## Finding the biaxial strain in the (0001) plane that gives Zn2SeS (P3m1) a wanted density

Our aim is to tune the biaxial strain in the (0001) plane until the density of Zn2SeS (P3m1) equals 4.491 g/cm³ within 0.007 g/cm³, with every step computed using SevenNet-0 in SevenNet. The calculations, however, can only be carried out at -0.8, 0, +0.8 and +1.6 %, and at no other settings.

A first calculation at 0 % returns 4.580 g/cm³.

The result up to this point is too high. It is known that stretching a crystal usually lowers its density, so the setting has to be shifted accordingly, and with +0.8 % the calculation gives 4.533 g/cm³.

A linear estimate from the last two runs places the target at roughly +1.51 %, so the next run is at the nearest available setting, +1.6 %. It gives 4.487 g/cm³.

Since this is within the tolerance, no further runs are needed, and the search ends after three runs.